This entry records a search for the biaxial strain in the (110) plane at which Sr2HfTiO6 (P4/mmm) has a band gap of 2.21 eV, to within 0.02 eV. All runs use PBEsol in VASP. No settings other than 0, +1.5, +3 and +4.5 % could be computed in this series.

The first run, at 0 %, gave 2.42 eV.

Because the first run was made at the extreme setting and its result was too high, the search can proceed in one direction only. The run at +3 % followed and gave 2.20 eV.

The target is thus met within the tolerance, and the search concludes.